Search over biaxial strain in the (0001) plane for RbFeCl3 (P6_3/mmc). Target in-plane stress: -0.877 GPa ± 0.070 GPa. Method MACE-MPA-0, program MACE 0.3.16. Runs are possible only at -2, -1, +1 and +2 %.

At -1 % the result is -0.411 GPa. As more stretching needs more tensile stress, a value that is too high calls for a step toward -2 %. That run gives -0.888 GPa.

Close enough to the target of -0.877 GPa. Search finished. Interpolated setting for exactly -0.877 GPa: about -1.98 %.